I look for a minimum direct gap of 1.546 eV, within 0.100 eV, among 12 crystals that contain tantalum. Each candidate is calculated separately with PBEsol in Quantum ESPRESSO 7.5. The formation energy of every candidate is already known from earlier calculations. I list them here.

| candidate | structure | formation energy (eV/atom) |
|---|---|---|
| Ba2LaTaO6 | Fm-3m | −3.146 |
| LiTaP3HO10 | C2 | −2.028 |
| MgTaNbO6 | P-42_1m | −2.864 |
| TaNbSe5 | Pmm2 | −0.380 |
| Li2TaNbO6 | I4mm | −2.631 |
| Ta3AgO8 | Pmmn | −2.492 |
| Ba3Ta4Pb3S16 | C2/m | −1.072 |
| TaNb2VO10 | P-4 | −2.637 |
| Ba3TaGa3Si2O14 | P321 | −2.730 |
| BaTa2O6 | Pbam | −3.094 |
| Na3TaNb2O9 | Cm | −2.602 |
| Li4YTaO6 | C2 | −2.708 |

Previous results for crystals that contain tantalum link formation energy and minimum direct gap. Those with a higher formation energy mostly have a smaller minimum direct gap, and I choose on that basis.

1. I begin with MgTaNbO6 and get a minimum direct gap of 2.484 eV.
2. The result is above the target, so the next pick has a higher formation energy. That is LiTaP3HO10, with −2.028 eV/atom, and it gives 0.275 eV.
3. A straight line through the last two results puts the target at a formation energy of about −2.509 eV/atom. Of those left, Ta3AgO8 comes nearest, at −2.492 eV/atom. It gives 1.505 eV.

The search ends with Ta3AgO8: 1.505 eV.